### Which of the crystals that contain silver reaches a given density

We calculate the density of 12 crystals that contain silver one by one with PET-MAD-S 1.6 in UPET 0.3.1 until one reaches 5.73 g/cm³ within 0.30 g/cm³.

The table below lists the known mean atomic mass of every candidate.

| candidate | structure | mean atomic mass (u) |
|---|---|---|
| InAg6Sn | P4/mmm | 110.1 |
| LuV4AgO12 | P-1 | 37.7 |
| Zn3Ag | Imm2 | 76.0 |
| CuAg2Sn | Pmm2 | 99.5 |
| Cu3Ag3Sn2 | Pm | 94.0 |
| GaAg2BS4 | I-4 | 53.1 |
| ZnAgSi | P-6m2 | 67.1 |
| Li2Mg4GaAg | P4/mmm | 36.1 |
| Sr2Ag2BiAs | P-6m2 | 112.5 |
| AgAuPd6Sn4 | P-3m1 | 118.2 |
| MgAg | CsCl type | 66.1 |
| KAgGeS3 | P2_1 | 52.6 |

The choice follows a trend from earlier results for crystals that contain silver: where the mean atomic mass is higher, the density is mostly higher as well. For the first candidate, KAgGeS3, the calculation yields 3.43 g/cm³. This is too low, so we turn to a crystal with a higher mean atomic mass: Zn3Ag, with 76.0 u, which gives 8.45 g/cm³. The last two results, joined by a straight line, point to a mean atomic mass of about 63.3 u. Among the candidates left, MgAg with 66.1 u is nearest, and its result is 6.11 g/cm³. To bring the result down, we take a crystal with a lower mean atomic mass, namely GaAg2BS4 at 53.1 u. Its result is 4.68 g/cm³. After four runs, the search ends without a match. The results so far and the rule that guides the search place the wanted crystal at a mean atomic mass between 53.1 u and 66.1 u, yet none of the untried candidates falls in this range. The closest result is that of MgAg, at 6.11 g/cm³.